**Setting the effective electron mass of ZrHfO4 (P-4m2) through the biaxial strain in the (001) plane**

Goal: the biaxial strain in the (001) plane at which ZrHfO4 (P-4m2) has an effective electron mass of 0.85 mₑ, within 0.01 mₑ. Calculations with rev-vdW-DF2 in CP2K 2026.2. Settings other than -1.2, 0, +1.2 and +2.4 % cannot be run.

Beginning at 0 %: 0.88 mₑ. The value is above target. One run does not show which way to go, so -1.2 % is tried next, giving 0.92 mₑ. A straight line through the last two results points to about +0.9 %. +1.2 % is the nearest setting and gives 0.85 mₑ. This lies within tolerance. No further runs are needed.